Finding the right strain along the line at right angles to a shortest lattice vector under uniaxial stress for a chosen band gap in CrSBr (single layer)

Calculations with WC, run in PySCF, are used to find the strain along the line at right angles to a shortest lattice vector under uniaxial stress that brings the band gap of CrSBr (single layer) to 0.40 eV, allowing 0.01 eV either way. Before any of these values were calculated, the structures were relaxed using r2SCAN. The calculations can only be run at a fixed set of settings, however: -2.4, -1.2, 0, +1.2 and +2.4 %.

The first run, at -2.4 %, gives 0.57 eV. The search began at an extreme setting, and the result came out too high. That leaves settings on one side only. Trying 0 % next gives 0.50 eV. A linear estimate from the last two runs points to roughly +3.4 %, so the next run is at +2.4 %, the nearest available, giving 0.40 eV. The result is within the tolerance, so the search finishes after three runs.